Screening crystals that contain lanthanum for a target minimum direct gap

Which of 13 crystals that contain lanthanum has a minimum direct gap of 2.0 eV, within 0.1 eV? We calculate the minimum direct gap for one candidate at a time with PBEsol+U in SIESTA 5.4.2. Before these calculations, we relax all crystal structures with PBE. For all candidates, the mean atomic mass is available beforehand, as listed below.

```
candidate           mean atomic mass (u)
NaLaTi2O6 (P4/mmm)                 35.36
NaLaTi2O6 (I-42m)                  35.36
NaLaZr2O6 (P4/mmm)                 44.03
KLaZr2O6 (Fm-3m)                   45.64
KLaSn2O6 (Fm-3m)                   51.14
LaTiBiO6 (P312)                    54.64
La3ScO6 (Amm2)                     55.77
LaTiTaO6 (P312)                    51.52
KLaTi2O6 (Fm-3m)                   36.97
La3YO6 (Pm)                        60.16
NaLaHf2O6 (P4/mmm)                 61.49
La3LuO6 (Pm)                       68.77
KLaHf2O6 (Fm-3m)                   63.10
```

Earlier results for crystals that contain lanthanum show that those with a higher mean atomic mass mostly have a larger minimum direct gap. This guides the choice of the next candidate.

The search begins with KLaZr2O6. Its minimum direct gap comes out at 2.5 eV.

The result lies above the target. We move to a lower mean atomic mass and take KLaTi2O6 (36.97 u), which yields 2.0 eV.

That identifies the crystal in question, which ends the search after two runs.